### The biaxial strain in the (0001) plane at which FeCo (WC type) attains a specified density

This brief records a search for the biaxial strain in the (0001) plane that brings the density of FeCo (WC type) to 8.38 g/cm³, to within 0.01 g/cm³, using PBE as implemented in CP2K. Calculations are available only at the following settings: -1.5, -1, -0.5 and 0 %.

Starting at -1.5 %, the value obtained is 8.48 g/cm³. At this stage the result is too high. It is known that stretching a crystal usually lowers its density. The search therefore moves to -0.5 %, where the value is 8.38 g/cm³. The value is sufficiently close to the target of 8.38 g/cm³, and the search is complete after two runs.